### Search over pressure for a specified volume per atom of K2MgCrF6 (I4/mmm)

This entry records a search for the pressure at which K2MgCrF6 (I4/mmm) has a volume per atom of 14.4 Å³, to within 0.1 Å³. All runs use PBE in CP2K 2026.2. The accessible settings are limited to 0, 2.5, 5 and 10 GPa, and the answer is therefore confined to these values.

A first calculation was made at 0 GPa. It gave 14.6 Å³. Given that pressure lowers the volume per atom, a value that is too high indicates on which side the next setting should lie. Accordingly, 5 GPa was chosen and gave 13.5 Å³.

With the target between the values at 0 GPa and 5 GPa, the intermediate setting 2.5 GPa was tried. It gave 14.0 Å³. The target of 14.4 Å³ is bracketed by the results for 0 GPa and 2.5 GPa, which are neighbours among the available settings. Both miss the tolerance, so no setting is accepted. The result for 0 GPa is the closest, at 14.6 Å³. By linear interpolation the target would be reached at about 0.8 GPa.